Among 12 crystals that contain bismuth, one with a band gap of 2.240 eV, within 0.090 eV, is to be found. Candidates are calculated one by one with LDA in ABINIT. The structures were not relaxed with the same method: that step was done earlier with PBE+D3(BJ). The mean atomic mass is already known for every candidate, as listed below.

```
candidate         mean atomic mass (u)
In2BiSb (P4mm)                  140.09
BiClO (P4/nmm)                   86.81
BiIO (P4/nmm)                   117.29
BiF5 (I4/m)                      50.66
Tl2BiSb (P4/mmm)                184.88
Al2BiSb (P4mm)                   96.18
CdHgBiF (P-6m2)                 135.24
BiSbBr6 (R3)                    101.27
Bi2S3 (R-3m)                    102.83
BiSbS3 (R3m)                     85.38
TaBiCl8 (P2)                     67.35
BiSbTeSe2 (R3m)                 123.26
```

We can be guided by a trend seen before in crystals that contain bismuth: those with a higher mean atomic mass mostly have a smaller band gap.

1. A calculation for In2BiSb comes first and yields 0.000 eV.
2. The result is below the target. The next candidate should have a lower mean atomic mass, so we take TaBiCl8 (67.35 u) and obtain 2.225 eV.

We have found the crystal we were looking for, which ends the search.